### Lattice parameter b of Cs2PbO3 (Cmc2_1) as a function of pressure

The aim is to find the pressure at which the lattice parameter b of Cs2PbO3 (Cmc2_1) equals 7.547 Å to within 0.009 Å. Calculations were performed with PBEsol in VASP. The computed settings are restricted to 0, 1, 2 and 4 GPa.

Starting at 1 GPa, the calculation gives 7.666 Å. Because pressure usually shortens the lattice parameters and the present value is too high, setting 2 GPa was taken next. It gave 7.622 Å.

A straight line through the last two runs reaches the target at about 3.7 GPa. The nearest available setting is 4 GPa, which gives 7.547 Å. This is within the tolerance, and the search ends after three runs.